We search 15 crystals that contain gallium for a shear modulus of 13.7 GPa, within 2.0 GPa. Each candidate is calculated in turn with PET-OMAD-S in UPET 0.3.1. Earlier calculations give the formation energy of each candidate. The table lists these values.

| candidate | formation energy (eV/atom) |
|---|---|
| AlGa4In3N8 (Pm) | -0.4359 |
| Al4Ga4SbAs7 (Pm) | -0.3347 |
| Hf4ZnAl2Ga4Ag (P-1) | -0.4109 |
| GaInBi2 (P3m1) | 0.0715 |
| GaIn4Sb4P (Imm2) | -0.0769 |
| Al4GaIn5Sb10 (Pm) | -0.0834 |
| GaInSb2N4 (R3m) | 0.4031 |
| GaCuSeS (P-4) | -0.5296 |
| AlGaSbP (Cm) | -0.2475 |
| GaB3As2N2 (P3m1) | -0.0529 |
| GaIn3Sb3As (Pmm2) | -0.1033 |
| GaIn2As3 (I-4m2) | -0.2193 |
| Sc2GaIn2N5 (R-3m) | -0.7731 |
| Ga3In2As4P (R3m) | -0.2536 |
| GaP (wurtzite) | -0.3967 |

Among crystals that contain gallium, earlier results link a higher formation energy to a lower shear modulus in most cases. This guides the search.

We start with GaIn4Sb4P. The calculated shear modulus is 19.8 GPa.

The result is too high. We turn to a higher formation energy and choose GaB3As2N2 (-0.0529 eV/atom). It yields 66.1 GPa.

This result goes the wrong way. By the rule of thumb, GaB3As2N2 should have come closer. Clearly the formation energy is not the only factor. The search continues. Since the result is too high, GaInSb2N4 comes next. Its formation energy of 0.4031 eV/atom is higher. The calculation gives 11.1 GPa.

Since the result is too low, GaInBi2 comes next. Its formation energy of 0.0715 eV/atom is lower. The calculation gives 14.5 GPa.

This meets the target of 13.7 GPa, so the search ends here.